Finding a crystal with a target formation energy among crystals that contain gallium

We want to find which of 11 crystals that contain gallium has a formation energy of -0.4078 eV/atom, within 0.1000 eV/atom. We calculate the formation energy for one candidate at a time with MACE-MPA-0 in MACE 0.3.16. The following table shows the mean nearest-neighbour distance of the candidates, which earlier calculations provide.

```
candidate          structure  mean nearest-neighbour distance (Å)
AlGa2InP4                R3m                                 2.41
Al3GaSb4                P3m1                                 2.69
ScAl2GaN4              P-42m                                 1.95
LaGaO3      cubic perovskite                                 2.12
GaSbTe2Se               Imm2                                 2.97
Ca2GaSbO6             P4/mmm                                 2.09
Ti3Be2Ga               P-3m1                                 2.56
GaInB2N4                  Pm                                 1.63
Al2GaInSb4                Cm                                 2.70
V12Ga3Si                Fm-3                                 2.38
LuAlGa2O6                 R3                                 1.95
```

Earlier results show a trend for crystals that contain gallium. When their mean nearest-neighbour distance is larger, their formation energy is mostly higher as well, so I let this guide the choice. We start with Ti3Be2Ga, whose formation energy comes out at -0.2118 eV/atom. Since the last value is too high, the next candidate is AlGa2InP4, with a smaller mean nearest-neighbour distance of 2.41 Å. We obtain -0.4028 eV/atom. The search stops here, after two runs, because this crystal meets the target closely enough.